Among 15 crystals of four elements, one with a band gap of 0.652 eV to within 0.080 eV is sought. Candidates are calculated one after another, using PBE in Elk 10.4.9. Geometries were taken from a prior relaxation with PBEsol.

The following table lists the mean atomic mass, already known, for each candidate.

```
candidate,structure,mean atomic mass (u)
Sr2ZrTiO6,Fm-3m,41.03
GaInSbAs,Pmm2,95.31
Ca4SbBr2N,I-4m2,56.99
AlB2Sb2As,P3m1,61.17
NbAlPtRu,P4mm,104.01
ZnBeCdTe3,P3m1,94.93
Al2Ga3InP6,P3m1,46.98
BaSrBrN,R3m,79.72
Ti3Ga2Ni3B,Amm2,52.22
AlIn3As3P,P3m1,78.40
MgZnSeS,P3m1,50.18
InAgTeSe,Pmm2,107.32
SrCaNF,R3m,40.18
KLaTi2O6,P4/mmm,36.97
Zn3HgTe2Se2,Pmm2,101.23
```

Earlier results for crystals of four elements show that those with a higher mean atomic mass mostly have a smaller band gap. This guides the choice of candidates. The first candidate is Ca4SbBr2N, with a calculated band gap of 1.399 eV. Since the value exceeds the target, the search moves to a higher mean atomic mass and takes AlIn3As3P (78.40 u). Its result is 0.301 eV. With the value too low, the next choice is AlB2Sb2As, whose mean atomic mass of 61.17 u is lower. The calculation gives 0.630 eV. The calculation for AlB2Sb2As yields 0.630 eV and thereby meets the target, after three runs.